This search goes through 10 crystals of space group R-3m that contain tellurium until one reaches a density of states near the Fermi level of 0.47 states/eV per atom within 0.01 states/eV per atom. Calculations use PBE in GPAW, one candidate at a time. Structure relaxation was done earlier, with PBEsol. The mean atomic mass of each candidate is already known:

| candidate | mean atomic mass (u) |
|---|---|
| Fe2TeO | 64 |
| Sc2TeSe | 74 |
| NiSnTe2 | 108 |
| ZnSnTe2 | 110 |
| CdNiTe2 | 107 |
| Pd3Bi2Te2 | 142 |
| PtTe | 161 |
| Bi2TeSe | 156 |
| Co3Sn2Te2 | 96 |
| HgCdTe2 | 142 |

Earlier results for crystals of space group R-3m that contain tellurium show that those with a higher mean atomic mass mostly have a lower density of states near the Fermi level. This guides the choice of the next candidate.

We start with Sc2TeSe. Its density of states near the Fermi level comes out as 0.56 states/eV per atom. Too high. The next candidate, Co3Sn2Te2, has a higher mean atomic mass of 96 u and gives 0.77 states/eV per atom. Contrary to the rule of thumb, Co3Sn2Te2 moved the result away from the target. The mean atomic mass alone does not decide. Since the value is too high, we choose PtTe, whose mean atomic mass is higher at 161 u. The result is 0.46 states/eV per atom. With this result, the sought crystal is found and the search is complete.